Among 10 films with (111) faces, one is sought whose surface energy equals 1.221 J/m² within 0.050 J/m². Each candidate is calculated in turn with MACE-MPA-0 in MACE.

The following table summarizes the mean nearest-neighbour distance of the candidates, as obtained in earlier calculations.

| candidate | crystal structure | film | mean nearest-neighbour distance (Å) |
|---|---|---|---|
| In(111) | bcc | 6.6 Å | 3.1870 |
| FeSi2(111) | fluorite | 6.2 Å | 2.2709 |
| Al3Rh(111) | Cu3Au type | 13.3 Å | 2.6601 |
| Co3Au(111) | Cu3Au type | 4.2 Å | 2.4567 |
| Cs2MoCl6(111) | Fm-3m | 12.2 Å | 2.7016 |
| Cu(111) | fcc | 8.4 Å | 2.5565 |
| Cs2SnCl6(111) | Fm-3m | 12.4 Å | 2.7508 |
| W(111) | bcc | 7.3 Å | 2.6258 |
| Cs2WCl6(111) | Fm-3m | 18.3 Å | 2.6995 |
| IrSn2(111) | fluorite | 3.7 Å | 2.7674 |

Earlier results for films with (111) faces show that those with a larger mean nearest-neighbour distance mostly have a lower surface energy. This guides the choice of candidates.

The search begins with Cs2MoCl6(111), and the calculation gives 0.046 J/m². This is too low, so the next candidate should have a smaller mean nearest-neighbour distance: Co3Au(111), with 2.4567 Å. It gives 1.422 J/m². A straight line through the last two results places the target at a mean nearest-neighbour distance of about 2.4925 Å. Of the remaining candidates, Cu(111) comes nearest, with 2.5565 Å, and it gives 1.224 J/m². This crystal meets the target of 1.221 J/m² within the tolerance, and the search ends after three runs.